This search determines the biaxial strain in the (001) plane that gives AmO2 (fluorite) a volume per atom of 12.73 Å³ within 0.02 Å³. Each run is a PBEsol calculation in the unnamed code. Results can be obtained for 0, +0.75, +1.5 and +2.25 %, and for no setting in between or beyond.

The initial run is at 0 %. It gives 12.60 Å³. So far the result is too low. It is known that stretching a crystal usually gives it more volume. This points to +0.75 % as the next setting, and it gives 12.73 Å³. With this result the target of 12.73 Å³ is met within the tolerance, after two runs in total.